## Screening of crystals that contain boron for a chosen volume per atom

The question is which of 10 crystals that contain boron has a volume per atom of 13.86 Å³, within 0.40 Å³. The volume per atom is calculated with PBEsol in VASP 6.6.1, one candidate at a time. The candidates and their known mean atomic masses are as follows.

| candidate | structure | mean atomic mass (u) |
|---|---|---|
| Mg3B2O6 | Pnnm | 17 |
| Ga3BP2N2 | P3m1 | 39 |
| Ti2SnB | P6_3/mmc | 56 |
| HfWB2 | Amm2 | 96 |
| NaBH4 | P4_2/nmc | 6 |
| B4AsP2N | Amm2 | 24 |
| HfTiB4 | Pmmm | 45 |
| GaIn4BAs6 | Cm | 82 |
| Ti3Ga2Pt3B | Amm2 | 98 |
| GaBSbP3 | P3m1 | 49 |

For crystals that contain boron, earlier results link the mean atomic mass to the volume per atom. A higher mean atomic mass mostly means a larger volume per atom. Candidates are chosen accordingly.

First, Mg3B2O6 is tried. Its volume per atom is 9.27 Å³. Too low. The next pick is GaBSbP3, whose mean atomic mass is higher, at 49 u. It gives 19.23 Å³. The target should lie near a mean atomic mass of 32 u, by a straight line through the last two results. Ga3BP2N2 has 39 u, the nearest value left. The calculation gives 14.00 Å³. The tolerance is met. This crystal is the result of the search.